Goal: find the pressure at which the elastic constant C11 of Ti (P6/mmm) reaches 206.94 GPa, within 2.00 GPa. Calculations with PBEsol in VASP are used to answer this. Only 0, 3, 6 and 12 GPa are available as settings for the runs.

A first run is made at 3 GPa and gives 218.66 GPa. That is too high, and one run does not show which way to move, so a second run goes at 6 GPa. It gives 231.11 GPa. Drawing a straight line through the two latest results puts the target at about 0.2 GPa, so 0 GPa is used as the nearest available setting. Result: 205.88 GPa. This meets the tolerance. Search finished.